# Matching a prescribed Young's modulus within a set of crystals of three elements

I want to find, among 11 crystals of three elements, one with a Young's modulus of 192.6 GPa, within 9.0 GPa. I compute the candidates one after another with WC in Quantum ESPRESSO. The table below lists the volume per atom of each candidate, taken from earlier calculations.

```
candidate         structure  volume per atom (Å³)
Y2PN                 P4/mmm                  18.4
SrZrO3     cubic perovskite                  14.1
SrTiO3     cubic perovskite                  11.8
TaFeSb         half-Heusler                  17.1
HfRh3B                Pm-3m                  13.7
KCdF3      cubic perovskite                  17.0
RbAlO2                Fd-3m                  16.3
KMgF3      cubic perovskite                  12.7
Hg3PbTe4              P-43m                  37.8
LaRh3B                Pm-3m                  15.2
TiGeO3     cubic perovskite                  11.4
```

Among crystals of three elements, a larger volume per atom has mostly gone with a lower Young's modulus in earlier results. I let this guide my choice. I begin with TaFeSb and obtain a Young's modulus of 244.3 GPa. Since the result exceeds the target, I choose Y2PN, with a larger volume per atom of 18.4 Å³. It yields 198.3 GPa. With this crystal the target is met, and I end the search after two runs.